The question here is which of 11 crystals of space group P6_3/mmc has a minimum direct gap of 2.63 eV, within 0.09 eV. The minimum direct gap is calculated one candidate at a time with PBE0@PBE in GPAW. The crystal structures used here had been relaxed beforehand with rev-vdW-DF2.

To guide the choice, the table below gives the known mean atomic mass of every candidate.

```
candidate,mean atomic mass (u)
GaTe,99
WS2,83
WO2,72
MoS2,53
BN,12
GaSe,74
GaS,51
WSe2,114
GaN,42
MoSe2,85
AlN,20
```

Among crystals of space group P6_3/mmc, a higher mean atomic mass has mostly gone together with a smaller minimum direct gap in earlier results. The search uses this as a guide.

The search begins with MoS2. Its calculated minimum direct gap is 2.99 eV. This is too high, so a crystal with a higher mean atomic mass is next: WO2, whose mean atomic mass is 72 u. It gives 2.92 eV. To bring the value down, we go to a higher mean atomic mass. The candidate WS2, at 83 u, gives 2.96 eV. For WS2 the value moved the wrong way, which shows that the mean atomic mass is not the only factor. The search continues from here. Since the value is too high, the next candidate is GaTe, with a higher mean atomic mass of 99 u. Its result is 1.77 eV. A straight line through the last two results places the target at a mean atomic mass of about 87 u. The closest remaining candidate is MoSe2 (85 u), which gives 2.68 eV. The search is complete after five runs, with this crystal as the result.